This search looks for the biaxial strain in the (0001) plane at which the minimum direct gap of Al2SbP (R3m) equals 0.84 eV, to within 0.01 eV. All runs are done with LAK in VASP 6.6.1. The available settings are -1.2, 0, +1.2 and +2.4 %, and no others can be run.

The search starts at 0 %. The result is 0.98 eV. The value lies above the target. Since the direction is not yet known, a second run follows at +1.2 %. It gives 0.92 eV.

A straight line through the last two points crosses the target at about +2.8 %. Of the available settings, +2.4 % is nearest. It gives 0.84 eV. This meets the target. At +2.4 % the value is 0.84 eV, close enough to 0.84 eV. It took three runs.